At which biaxial strain in the (001) plane does the static permittivity of SiO2 (rutile) reach 10.84, within 0.10? This is answered with PBE calculations in Quantum ESPRESSO. The accessible settings are limited to -3.6, -2.4, -1.2 and 0 %, and no intermediate values can be run.

At 0 %, the first run gives 11.92.

With the first run at the end of the available range and its result too high, all remaining candidates lie on one side. -1.2 % is tried next and gives 11.06.

This moved toward the target without reaching it, so -2.4 % is tried next and gives 10.51.

The search ends without a match. Settings -2.4 % and -1.2 % are neighbours, and their results bracket the target of 10.84, yet both fall outside the tolerance. Of the two, -1.2 % comes closest at 11.06. Linear interpolation places the target at about -1.7 %.